Of 11 crystals of space group Amm2, one is sought whose band gap is 0.68 eV, within 0.10 eV. Runs use r2SCAN in the unnamed code, one candidate after another. The mean nearest-neighbour distance of every candidate is already known from earlier calculations. The values are these.

```json
[
  {"candidate": "GePN3", "mean nearest-neighbour distance (Å)": 1.68},
  {"candidate": "ZrHfTi2Si8", "mean nearest-neighbour distance (Å)": 2.52},
  {"candidate": "GaIn3P4", "mean nearest-neighbour distance (Å)": 2.46},
  {"candidate": "Ti3Nb3Si4", "mean nearest-neighbour distance (Å)": 2.51},
  {"candidate": "AlIn3P3N", "mean nearest-neighbour distance (Å)": 2.28},
  {"candidate": "Ta2WMoN4", "mean nearest-neighbour distance (Å)": 2.19},
  {"candidate": "Sr2HfTiO6", "mean nearest-neighbour distance (Å)": 2.08},
  {"candidate": "HfTi3O8", "mean nearest-neighbour distance (Å)": 1.88},
  {"candidate": "Si7Ge", "mean nearest-neighbour distance (Å)": 2.36},
  {"candidate": "AlGa3SbAsP2", "mean nearest-neighbour distance (Å)": 2.42},
  {"candidate": "Ga3InSb4", "mean nearest-neighbour distance (Å)": 2.68}
]
```

Earlier results for crystals of space group Amm2 show that those with a larger mean nearest-neighbour distance mostly have a smaller band gap. This guides the choice here, though the rule is drawn from crystals of space group Amm2 only. First candidate: Ti3Nb3Si4. It gives 0.00 eV. Below the target, so the search moves to a smaller mean nearest-neighbour distance. Si7Ge, with 2.36 Å, gives 0.69 eV. The crystal matches the target of 0.68 eV, so no further crystals need checking.